Here we search for the biaxial strain in the (10-10) plane that gives CdZnS2 (P3m1) a volume per atom of 22.108 Å³, to within 0.070 Å³. The calculations are done with Stillinger-Weber, using LAMMPS. To answer this, we work with a short list of settings: -2.4, -1.2, 0, +1.2 and +2.4 %. No other settings can be used for the runs.

Our first calculation is at +2.4 %, and the result is 22.833 Å³.
Let us use what we know from physics. The current value is too high, and stretching a crystal usually gives it more volume. That points us toward +1.2 %, and the calculation gives 22.484 Å³.
If we draw a straight line through the last two results, it meets the target at roughly −0.1 %. We take the closest available setting, 0 %, and get 22.145 Å³.
This is within the tolerance, so we stop. In total the search needed three runs.